**Finding the share of In replaced by Ga at which InTe (I4/mcm) has the volume per atom we want**

Here is the question. At which share of In replaced by Ga does the volume per atom of InTe (I4/mcm) reach 28.804 Å³, within 0.300 Å³? We answer it with PBE calculations in VASP 6.6.1. Nothing between the listed points is computed. The available settings are 0, 25, 50, 75 and 100 %.

Start with 25 %. The value comes out at 32.363 Å³.

We are above the target. To learn which way to move, we run at 0 %. The result is 33.655 Å³.

Use the last two points for a linear estimate. That gives about 94 %. The available setting nearest to it is 100 %, with 28.625 Å³.

This is close enough to 28.804 Å³. We are done, after three runs.